# Screening crystals of three elements by effective hole mass

Candidates from a set of 12 crystals of three elements are calculated one at a time with r2SCAN+D3(BJ) in GPAW 26.7.0, until one shows an effective hole mass of 0.59 mₑ within 0.02 mₑ. A relaxation with r2SCAN provides the crystal structures used here. The table below lists the minimum direct gap of each candidate from earlier calculations.

| candidate | structure | minimum direct gap (eV) |
|---|---|---|
| AlGa5N6 | R3 | 2.9 |
| Cu2HgI4 | I-42m | 0.9 |
| Al3As2P | I-4m2 | 2.2 |
| Al3As2P | P3m1 | 2.7 |
| Al2SbAs | P3m1 | 0.9 |
| Al3SbAs2 | I-4m2 | 1.6 |
| Na6ZnS4 | P6_3mc | 2.8 |
| LiSbS2 | P3m1 | 1.1 |
| Li6ZnS4 | P6_3mc | 3.5 |
| Ga5As3P2 | Imm2 | 1.5 |
| AlAuSe2 | I-42d | 0.6 |
| Ga2BN3 | R3 | 3.1 |

Earlier results for crystals of three elements show that those with a larger minimum direct gap mostly have a larger effective hole mass, and this trend guides the choice among the candidates.

For Al2SbAs, the first candidate, we obtain an effective hole mass of 0.29 mₑ. The value falls short of the target, and we choose Al3As2P (I-4m2), whose minimum direct gap is larger at 2.2 eV. It gives 0.30 mₑ. This is too low, so we turn to a crystal with a larger minimum direct gap: Li6ZnS4, with 3.5 eV, gives 0.73 mₑ. The straight line through the last two results meets the target at a minimum direct gap of about 3.1 eV, so Ga2BN3, with 3.1 eV, comes next. It gives 0.60 mₑ. With this result, the search finds the crystal that matches the target of 0.59 mₑ.